## Locating a chosen minimum direct gap within crystals that contain magnesium

This section describes how I searched 14 crystals that contain magnesium for a minimum direct gap of 6.39 eV (within 0.20 eV), computing the minimum direct gap for each candidate in turn with PBE0 in VASP. Prior to these calculations, the crystal structures were relaxed with PBEsol.

I used the already known mean atomic masses of the candidates, collected in the following table.

```
candidate           mean atomic mass (u)
MgBe2N2 (P-3m1)                    14.07
MgSe (wurtzite)                    51.64
MgCdSeS (P3m1)                     61.94
Mg2SeS (P4/mmm)                    39.91
Mg3P2 (P-3m1)                      26.97
Mg2ZrTiO6 (P4/mmm)                 28.37
Mg3Ti2O7 (Cmc2_1)                  23.39
Mg3ZnSi4N8 (P1)                    22.67
Na2MgSe2 (Ibam)                    45.65
MgZn2TeSe2 (P3m1)                  73.43
Mg5Te3Se2 (I-4m2)                  66.23
MgTe (wurtzite)                    75.95
Mg3ZnO4 (Cmmm)                     25.29
Mg3ZnSi4As8 (P1)                   53.13
```

I picked the next candidate using a trend seen in earlier results for crystals that contain magnesium, where those with a higher mean atomic mass mostly have a smaller minimum direct gap.

Starting with Mg3ZnO4, I obtain 6.01 eV. To raise the result, I turned to Mg3ZnSi4N8, which has a lower mean atomic mass of 22.67 u. Its result is 6.42 eV. That is within the tolerance of the target, and I stopped the search at this crystal.